Which biaxial strain in the (001) plane gives AlGa2As3 (Imm2) an in-plane stress of -1.6 GPa? The tolerance is 0.2 GPa. Runs with SevenNet-l3i5 in SevenNet settle this. Each run must use one of the settings -2, -1, +1 and +2 %.

A first calculation at +2 % yields 1.7 GPa. It is known that more stretching needs more tensile stress. The value reached so far is too high. The next run therefore uses +1 %. Its result is 0.8 GPa. Drawing a straight line through the last two results gives about -1.7 %. The closest setting available is -2 %. It yields -1.7 GPa. The result matches the target of -1.6 GPa within the tolerance. The search stops after three runs.